# Which of the crystals of three elements has the wanted maximum zone-centre phonon frequency without LO shift

The task is to find, among 12 crystals of three elements, one whose maximum zone-centre phonon frequency without LO shift equals 332.62 cm⁻¹ within 30.00 cm⁻¹. Calculations with SevenNet-l3i5 in SevenNet 0.13.0 are done one candidate at a time.

Each candidate's mean nearest-neighbour distance is available from earlier calculations. These values appear in the table that follows.

| candidate | structure | mean nearest-neighbour distance (Å) |
|---|---|---|
| Hf2Ti3O10 | R-3m | 2.079 |
| Ti4AsC | I-4m2 | 2.199 |
| Zn3CdS4 | Amm2 | 2.369 |
| NbMn2Al | Heusler | 2.603 |
| ScTaO4 | Pmn2_1 | 1.925 |
| TiPb3O6 | P4/mmm | 2.168 |
| Si8Ge3C5 | Pm | 1.925 |
| Ta3NbIr4 | I4/mmm | 2.803 |
| CaOsO3 | I4/mcm | 2.070 |
| ZrNiO3 | R3c | 2.068 |
| Hf7NbC4 | R3m | 2.232 |
| Zr2CoCu | Pm | 2.682 |

Earlier results suggest a rule that holds for crystals of three elements. Where the mean nearest-neighbour distance is larger, the maximum zone-centre phonon frequency without LO shift is mostly lower. We follow this rule in choosing candidates.

The search starts with Ti4AsC, which gives 629.62 cm⁻¹. Too high. We move to a larger mean nearest-neighbour distance and select NbMn2Al, with 2.603 Å. There the value is 340.45 cm⁻¹. The search is complete after two runs. This is the crystal sought.